### Se2C (rutile): adjusting pressure to reach a given band gap

I ask at which pressure the band gap of Se2C (rutile) reaches 3.038 eV, within 0.100 eV, and answer it with DD-RSH-CAM calculations in the unnamed code. The structures used here had been relaxed beforehand with HSE06+D3, not with the method of the calculations themselves. For this question I am restricted to runs at 0, 1, 2, 3 and 4 GPa.

The first run, at 1 GPa, gives 3.552 eV. That is too high, and one run does not show which way to go, so I make a second run at 0 GPa. It gives 4.540 eV. Since the last step led away from the target, the next run is at 2 GPa, on the other side. It gives 2.990 eV. This meets the target of 3.038 eV within the tolerance, so no further run is needed. Exactly 3.038 eV would, by interpolation between the runs, lie at about 1.91 GPa.